Which biaxial strain in the (001) plane gives YAgTeS (Pmm2) the wanted minimum direct gap

Target: a minimum direct gap of 0.807 eV, within 0.007 eV, for YAgTeS (Pmm2). Setting varied: biaxial strain in the (001) plane. Method: r2SCAN in GPAW 26.7.0. Calculations are available only at -2, -1, 0, +1 and +2 %.

Starting at -1 %, the value is 0.856 eV. This is too high, and a single run does not show which way to go. A second run at +1 % gives 0.927 eV. Drawing a straight line through the last two points puts the target near -2.4 %. At -2 %, the nearest available setting, the value is 0.811 eV. This is within the tolerance, so the search ends.